The strain along [001] under uniaxial stress is sought at which the volume per atom of Hf3NbO8 (Cmmm) comes to 10.571 Å³, to within 0.005 Å³. Runs use PBEsol with the unnamed code. The entries for this crystal cover -2, -1, 0, +1 and +2 % and no other settings.

The first run, at 0 %, gives 10.555 Å³.

So far the value is too low. It is known that stretching a crystal usually gives it more volume. Accordingly +1 % is tried next and yields 10.582 Å³.

Settings 0 % and +1 % are adjacent and their results enclose the target of 10.571 Å³. Neither lies within the tolerance, so the search ends without a match. The nearest result is 10.582 Å³, from +1 %. Interpolating linearly gives about +0.6 %.